Which share of Se replaced by S gives GeSe2 (Fdd2) a band gap of 2.73 eV, within 0.06 eV? To find out, we calculate the band gap with HSE06 in the unnamed plane-wave code at several settings. We did not relax the structures with the same method: that step had already been done with PBEsol. Only the settings 0, 25, 41.7, 75 and 100 % are open to calculation, and no values in between can be tried.

We begin at 0 % and obtain 2.41 eV.
Starting at an end of the range gave a value that was too low. That leaves a single direction to search in, and the next choice is 25 %. It yields 2.58 eV.
The last two points, joined by a straight line, reach the target at about 47 %. At 41.7 %, the nearest setting, the result is 2.74 eV.
The search is finished, since this value is close enough to 2.73 eV. It took three runs.